Our goal here is a mean nearest-neighbour distance of 2.0401 Å for Al2PN (P3m1), within 0.0040 Å. We vary the pressure and calculate each setting with PBEsol in ABINIT 10.8.3. Here the calculations cover 0, 5, 10, 15 and 20 GPa and no other settings.

At 0 GPa, our first calculation gives 2.0472 Å. Right now we are too high. Here the physics helps: pressure usually brings the atoms closer together. That points us to 10 GPa, which gives 2.0097 Å.

Since 0 GPa and 10 GPa bracket the target, we go to 5 GPa, between the two, and get 2.0271 Å. The target of 2.0401 Å falls between the results for 0 GPa and 5 GPa, two neighbouring settings, but neither result lands within the tolerance. The closer one is 0 GPa, at 2.0472 Å. If we draw a straight line between the two results, it reaches 2.0401 Å at about 1.8 GPa.